# Finding the number of layers at which BN (P6_3/mmc) has a given electron affinity

Find the number of layers for which the electron affinity of BN (P6_3/mmc) equals 1.00 eV, within 0.02 eV. The calculations use r2SCAN and run in GPAW. The crystal structures were relaxed beforehand with r2SCAN+rVV10. A calculation is possible at 1, 2, 3 and 5 layers, but at no other setting.

At 3 layers, the first calculation gives 1.16 eV. This is too high. One run does not show which way to go. So a second run is made at 5 layers. It gives 1.25 eV.

The value moved away from the target. We therefore try 1 layer instead. It gives 0.80 eV. Between 1 layer and 3 layers the value passes the target. We run at 2 layers and get 1.01 eV. This value is close enough to the target of 1.00 eV. The search stops here.